# Ti2N (I4_1/amd): adjusting the biaxial strain in the (100) plane to reach a set mean nearest-neighbour distance

Problem: at which biaxial strain in the (100) plane does the mean nearest-neighbour distance of Ti2N (I4_1/amd) reach 2.013 Å, within 0.002 Å? We answer this with PBEsol calculations in VASP. Calculations are available only at the following settings: -2, -1, 0, +1 and +2 %.

We begin at 0 % and obtain 2.031 Å.

Physics tells us that stretching a crystal usually moves its atoms apart. With the current value too high, the search moves to -1 %, which gives 2.021 Å.

From a linear estimate based on the last two results, the target lies near -1.8 %. At -2 %, the closest setting, the result is 2.012 Å.

We have reached the target of 2.013 Å within the tolerance, so we stop.